This study seeks the strain along [110] under uniaxial stress that brings the volume per atom of CeO2 (fluorite) to 13.515 Å³, within 0.008 Å³, by means of PET-OMat-S calculations with UPET. The set of settings at which runs were possible comprises -2, -1, 0, +1 and +2 % and no others.

We begin at 0 %, which gives 13.588 Å³. The value obtained so far is too high. Since stretching a crystal usually gives it more volume, the next run used -2 %, which gave 13.512 Å³. This falls within the tolerance, and the search is accordingly concluded.